Our goal is a crystal with an ionisation energy of 6.596 eV, allowing 0.100 eV either way. There are 11 films with (010) faces to choose from, and each calculation, done with r2SCAN in VASP, covers one of them. We start from the band gap of the candidates, which earlier calculations provide:

```
candidate       crystal structure    film  band gap (eV)
HfTiSe4(010)               P2_1/m   7.7 Å            1.0
SiO2(010)                      Cc  13.1 Å            2.3
YSc5N6(010)                  Cmmm   6.8 Å            0.6
Ga3In2As5(010)                 Cm   6.2 Å            0.6
La3SiI5(010)                  P-1   8.7 Å            0.7
PbSO3(010)                 P2_1/m  10.8 Å            3.5
MgZn2CdS4(010)                 Cm   3.9 Å            3.5
GaIn2P3(010)                 Imm2  12.1 Å            1.5
Sc3In2N5(010)                Immm   4.5 Å            1.8
MgHf2O5(010)                 Cmcm  10.3 Å            4.0
CaCd2C3N6(010)               C2/m   5.3 Å            2.7
```

Among films with (010) faces, a larger band gap has mostly gone with a higher ionisation energy in earlier results, which tells us where to look.

We start with GaIn2P3(010), which gives 5.282 eV. This is too low, so a crystal with a larger band gap is chosen next: SiO2(010), with a band gap of 2.3 eV. It gives 6.624 eV. This crystal fits the target, and the search is done.